For HfSiC2 (Cm), the biaxial strain in the (001) plane is varied until the mean nearest-neighbour distance reaches 1.959 Å, within 0.001 Å. Each value comes from PET-MAD-S 1.6 in UPET 0.3.1. Settings available for runs: -3, -2, -1 and 0 %. Intermediate values are not covered.

At 0 %, the calculation gives 1.977 Å. Stretching a crystal usually moves its atoms apart. With the value so far too high, the search continues at -2 %, which yields 1.958 Å. The result lies within the tolerance, and the search ends after two runs.